**GaN (wurtzite): finding the share of N replaced by P that gives a wanted volume per atom**

We looked for the share of N replaced by P at which the volume per atom of GaN (wurtzite) comes to 16.56 Å³, allowing a tolerance of 0.40 Å³. Each run used r2SCAN in the unnamed plane-wave code. Bear in mind that we can only look at 0, 16.7, 66.7, 83.3 and 100 %, since those are the settings for which runs can be done here.

The first run, at 100 %, gives 20.25 Å³. The first run sat at one end of the available settings and its value came out too high. That leaves only the settings on one side, so the next run uses 83.3 %, which gives 18.48 Å³. A straight line through the last two runs reaches the target at about 65 %. The nearest available setting is 66.7 %, which gives 16.78 Å³. This is within the tolerance of the target, so the search stops here after three runs.